Task: find the biaxial strain in the (10-10) plane that brings the in-plane stress of TaCuN2 (R-3m) to -3.7 GPa. The result may deviate by 0.8 GPa. We compute with PBE in CP2K 2026.2. We can run the calculation at -1.6, -0.8, +0.8 and +1.6 %, and at no other setting.

At +1.6 %, the first run yields 7.1 GPa. The value so far is too high. We know that more stretching needs more tensile stress. The next setting is therefore -0.8 %. It gives -3.9 GPa. This is within the tolerance. The search ends. An interpolation between the runs puts exactly -3.7 GPa at about -0.756 %.